## CoAuSn2 (P3m1): setting volume per atom by biaxial strain in the (0001) plane

Goal: find the biaxial strain in the (0001) plane at which the volume per atom of CoAuSn2 (P3m1) reaches 19.76 Å³, within 0.02 Å³. Calculations with r2SCAN in VASP. The grid of settings is fixed at 0, +0.5, +1 and +1.5 %, so every run has to use one of these.

The starting run, at 0 %, yields 19.44 Å³. As stretching a crystal usually gives it more volume, a value that is too low calls for a step toward +1 %. That run gives 19.63 Å³. The last two runs put the target at about +1.68 % on a straight line. The closest setting, +1.5 %, gives 19.75 Å³. The target is met within tolerance after three runs. No further runs.